Here the question is at which strain along [001] under uniaxial stress the transverse strain of W3MoO12 (Pmm2) comes to 0.28 % (within 0.04 %). Calculations with PET-OMat-S in UPET provide the answer. Runs are available at -3, -1.5, +1.5 and +3 % and at no other settings.

At -3 %, the starting point, the result is 0.38 %.

The value so far is too high. Since a crystal that is stretched in one direction usually shrinks across it, the next run moved to -1.5 %, which gave 0.27 %.

That result lies within the tolerance, and no further runs were needed. The search took two runs in total.

If we interpolate between the calculated points, a value of exactly 0.28 % corresponds to about -1.64 %.